Using SIESTA with PBEsol+D3, we search for the thickness of a film with (100) faces at which the minimum direct gap of Mg2SnO4 (Pbam) comes to 2.19 eV within 0.02 eV. Before these calculations, all structures were relaxed with PBE. Runs can be carried out at 5.2, 7.8, 10.4 and 13 Å but not in between or beyond these settings.

Our first run is at 10.4 Å and gives 1.77 eV. The result lies below the target. To learn which way to go, we add a run at 7.8 Å, which gives 1.85 eV.

We are heading in the right direction but are not there yet. A run at 5.2 Å, further along, gives 2.20 eV. That is within the tolerance, so the search stops here.